Among 12 films that contain bismuth, one with a minimum direct gap of 1.2 eV to within 0.1 eV is sought. Each candidate in turn is calculated with PBEsol in GPAW. For each candidate the mean nearest-neighbour distance is already known from earlier work of this kind and appears in the table that follows.

```
candidate,crystal structure,film,mean nearest-neighbour distance (Å)
TlBiTeSe(11-20),R3m,4.4 Å,2.82
AgBi2S3Br(010),P2_1/m,4.0 Å,2.49
BiVO4(001),I4_1/a,8.7 Å,1.83
Cd2BiAs(010),–,"8 Å, Bi at the surface",2.70
Bi3SbTe3S3(010),Cm,6.3 Å,2.65
BaNaBi(10-10),P-62m,22.3 Å,3.35
TlBiS2(11-20),R-3m,4.1 Å,2.66
BiF3(010),Pnma,7.2 Å,2.24
BiAsO4(001),I4_1/a,8.7 Å,1.83
GaIn2BiSb2(010),Imm2,4.6 Å,2.74
Al2BiAs(11-20),R3m,4.2 Å,2.49
CuBiS2(010),Pnma,5.8 Å,2.31
```

Among films that contain bismuth, a larger mean nearest-neighbour distance has mostly gone together with a smaller minimum direct gap in earlier results, and the choice of candidates follows this trend. The first candidate is TlBiS2(11-20), whose minimum direct gap comes out as 2.0 eV. To bring the value down, a crystal with a larger mean nearest-neighbour distance is needed. TlBiTeSe(11-20), with 2.82 Å, gives 1.3 eV. This crystal is therefore the one sought, and the search ends.